### The Poisson's ratio of BP (zinc blende) as a function of strain along [111] under uniaxial stress: work so far

For BP (zinc blende), the task is to tune the strain along [111] under uniaxial stress until the Poisson's ratio is 0.147, within 0.001. Each setting is calculated with PBEsol in Quantum ESPRESSO. The setup allows runs at -2.4, -1.2, 0, +1.2 and +2.4 % only, and nothing in between.

The first run, at 0 %, gives 0.135. The result falls short of the target, but one run alone cannot show which way to move. We therefore ran +2.4 %, which gives 0.122.

The last two runs define a straight line that crosses the target at about -2.2 %. At -2.4 %, the closest setting we can use, the result is 0.147. That meets the target of 0.147 within the tolerance, which ends the search after three runs.